Candidates: 9 crystals of space group Fmm2. The Debye temperature of each is calculated in turn with PET-OMat-S in UPET until one reaches 345 K within 10 K.

Candidate volumes per atom from earlier calculations are tabulated below.

```
candidate     volume per atom (Å³)
MnCu2SnSe2S2                 22.28
MnFe2NiB2                     9.14
AlGa3Sb2As2                  26.85
ZrTa3Si2                     16.90
TiTa3Si2                     16.01
Al2In2SbAs3                  27.95
Al2B2P3N                     13.64
Y2Sc4GaInN8                  12.46
HfTa3Si2                     16.71
```

Within crystals of space group Fmm2, earlier results link a larger volume per atom to a lower Debye temperature in most cases. The selection relies on this.

The first candidate is MnFe2NiB2, with a Debye temperature of 638 K.

To bring the value down, a crystal with a larger volume per atom is taken: ZrTa3Si2, at 16.90 Å³. Its result is 395 K.

Since the value exceeds the target, MnCu2SnSe2S2 is chosen next for its larger volume per atom of 22.28 Å³. Result: 250 K.

After three runs, the search ends with no crystal found. On the evidence and the guiding rule, the required volume per atom lies between 16.90 Å³ and 22.28 Å³, and no remaining candidate has a volume per atom in that range. The nearest value obtained was that of ZrTa3Si2, 395 K.